Using PBEsol in Quantum ESPRESSO 7.5, we vary the thickness of a film with (010) faces for ZnCd3Se2S2 (Cm) until its minimum direct gap comes to 1.963 eV, within 0.040 eV. Runs are possible only at the following settings: 4.1, 6.2, 8.3 and 10.3 Å.

The search begins with a run at 4.1 Å, which gives 2.367 eV.

Starting from an extreme setting gave a value that is too high. That leaves settings on one side only, and the next run, with 6.2 Å, gives 1.974 eV. That is close enough to the target of 1.963 eV, and the search stops.